Which of 10 crystals that contain sodium has a bulk modulus of 21 GPa, within 4 GPa? The bulk modulus is computed one candidate at a time with MACE-MPA-0 in MACE 0.3.16. The formation energy of every candidate is already known from previous calculations:

| candidate | formation energy (eV/atom) |
|---|---|
| Na2NbOsO6 (R-3) | -1.98 |
| NaFe2S4 (P2/m) | -0.54 |
| Na4IrRuO6 (C2) | -1.40 |
| NaAgGeS3 (P2_1) | -0.53 |
| NaIn2 (I4/mmm) | -0.11 |
| NaLiAl2O4 (C222_1) | -2.78 |
| NaCu3O2 (R-3m) | -0.73 |
| K5NaAu2O2 (I4/mmm) | -0.82 |
| Na2PtH4 (I4/mmm) | -0.44 |
| NaLiTi2O4 (C2/m) | -2.65 |

For crystals that contain sodium, previous calculations show formation energy and bulk modulus mostly moving in opposite directions: a higher formation energy, a lower bulk modulus. The choice follows from that.

The first candidate is Na4IrRuO6, with a bulk modulus of 88 GPa.

Above the target. A higher formation energy is tried with NaIn2 (-0.11 eV/atom), which gives 23 GPa.

So this one matches 21 GPa, and the search ends here.